Finding a target ionisation energy among films with (11-20) faces

To find a crystal with an ionisation energy of 5.411 eV, within 0.030 eV, candidates from a set of 8 films with (11-20) faces are calculated one by one. The calculations use LDA in PySCF 2.15.1. Structural relaxation was done beforehand with r2SCAN, and the values here were calculated on those structures. Earlier calculations give the band gap for every candidate, as shown in the following table.

```
candidate         crystal structure    film  band gap (eV)
KBiS2(11-20)                   R-3m  12.3 Å          1.687
PdTeSe(11-20)                  P3m1   3.9 Å          0.545
KInS2(11-20)                   R-3m   3.9 Å          2.479
Cd2TeSe(11-20)                 P3m1   8.9 Å          1.411
InBiTe2(11-20)                 R-3m   4.5 Å          0.557
Ba2TlPCl2(11-20)              P-6m2   4.4 Å          0.403
In4CdSb4S(11-20)                R3m   9.1 Å          0.851
GeTe(11-20)                     R3m   6.3 Å          0.649
```

Among films with (11-20) faces, earlier results suggest that a larger band gap mostly goes with a higher ionisation energy. The search uses this to choose the next candidate.

The search starts with Ba2TlPCl2(11-20), whose ionisation energy turns out to be 3.240 eV. To bring the result up, the search picks a crystal with a larger band gap: KInS2(11-20) (2.479 eV). It gives 5.399 eV. This crystal meets the target of 5.411 eV, which ends the search.